We want to find the pressure at which CdSnO2 (P4/nmm) has a volume per atom of 15.369 Å³, give or take 0.030 Å³. To get there, we run r2SCAN+D3(BJ) in VASP 6.6.1. The runs are limited to 0, 0.5, 1 and 1.5 GPa, with nothing in between.

We start at 0 GPa and get 15.903 Å³. We know that pressure lowers the volume per atom. With the current value too high, the sensible next step is 1 GPa, and that gives 15.528 Å³. From a straight line through the last two runs, the target should be around 1.42 GPa. We run at 1.5 GPa, the nearest available setting, and get 15.367 Å³. That lands inside the tolerance around the target of 15.369 Å³, so we stop.